### A target Young's modulus and where to find it among crystals that contain hafnium

The task is to find, among 11 crystals that contain hafnium, one with a Young's modulus of 95.43 GPa (within 10.00 GPa). Candidates are calculated one by one using PET-OMAD-S in UPET. Here is the mean nearest-neighbour distance of each candidate, from earlier calculations.

| candidate | structure | mean nearest-neighbour distance (Å) |
|---|---|---|
| HfTaVN3 | P3m1 | 2.136 |
| CaHfPt2 | Amm2 | 2.775 |
| Ba2HfO4 | I4/mmm | 2.237 |
| HfV5CN5 | P3m1 | 2.048 |
| HfTa2C3 | P2_1/m | 2.229 |
| Hf2Cd | I4/mmm | 3.045 |
| HfGeN2 | P4/mmm | 2.248 |
| HfTiCN | Cm | 2.167 |
| HfWO4 | P-1 | 2.039 |
| SrHfPt2 | Amm2 | 2.784 |
| HfTi | P4/mmm | 2.962 |

We can use a trend seen before in crystals that contain hafnium: a larger mean nearest-neighbour distance mostly comes with a lower Young's modulus. It points to the next candidate.

1. Candidate one is HfGeN2, which gives 253.79 GPa.
2. That is above the target. A crystal with a larger mean nearest-neighbour distance should help, so CaHfPt2 (2.775 Å) is next, giving 102.07 GPa.

This is the one. No further candidates are needed.